We want the share of As replaced by N at which the density of BAs (zinc blende) comes to 5.182 g/cm³, give or take 0.100 g/cm³, and we are finding it with GFN1-xTB in tblite. Runs are only possible at 0, 25, 50, 75 and 100 %.

The first run, at 50 %, gives 4.799 g/cm³.

Since the value is too low and one run can't show the direction, we checked 100 % as well, which gives 3.498 g/cm³.

A straight line through the last two runs reaches the target at about 35 %. The nearest setting we can use is 25 %, which gives 5.197 g/cm³.

With that inside the tolerance, we can stop. The search used three runs altogether.